This section identifies which of 10 crystals of three elements has a density of 5.94 g/cm³, within 0.20 g/cm³. We calculated candidates one by one with PET-OMat-S in UPET. Below, the candidates are listed with their known mean atomic mass.

```
candidate	structure	mean atomic mass (u)
Si3GeC2	Imm2	30
HfTiW4	F-43m	160
Al2Ni3P	R-3m	44
MnSnO3	R-3	44
K3NaPb8	P3m1	150
LaCu2Si2	I4/mmm	64
PdMoSi	half-Heusler	77
BaIr2B2	I4/mmm	109
GaBiO3	R3c	65
Fe3Au3O8	R32	63
```

The choice of candidates followed a trend from earlier results for crystals of three elements. In these, the mean atomic mass and the density mostly rise together.

PdMoSi was calculated first. It gives 7.41 g/cm³.

The value is too high. The next candidate, Fe3Au3O8, has a lower mean atomic mass of 63 u and gives 8.11 g/cm³.

With Fe3Au3O8, the value moved away from the target. The mean atomic mass is therefore not all that matters, and we continued the search. To lower the result, we chose Si3GeC2, whose mean atomic mass is lower (30 u). This gives 3.69 g/cm³.

The value is too low. The next candidate, Al2Ni3P, has a higher mean atomic mass of 44 u and gives 5.98 g/cm³.

It is therefore the crystal we were looking for. The search took four runs.